Problem: among 11 crystals of space group Cmmm that contain oxygen, find one with a density within 0.10 g/cm³ of 5.40 g/cm³. Method: LDA+U, in SIESTA 5.4.2, calculating one candidate after another. The following table gives the known mean atomic mass of each candidate.

```
candidate,mean atomic mass (u)
Ba3ZrHf2O9,67
Sr3Ti2SnO9,41
MnPbO4,54
Ca3Ti2SnO9,32
Ti2SnPb3O9,65
SiGeO4,27
Ba3Ti2SnO9,51
Ba3ZrSn2O9,59
HfGeO4,53
SnSiO4,35
GeSnO4,43
```

We can be guided by a trend seen before in crystals of space group Cmmm that contain oxygen: those with a higher mean atomic mass mostly have a higher density.

Our first choice is HfGeO4, which gives 8.07 g/cm³.

Too high. We therefore choose SiGeO4, whose mean atomic mass is lower (27 u), and find 5.35 g/cm³.

That matches the target of 5.40 g/cm³, and the search is complete.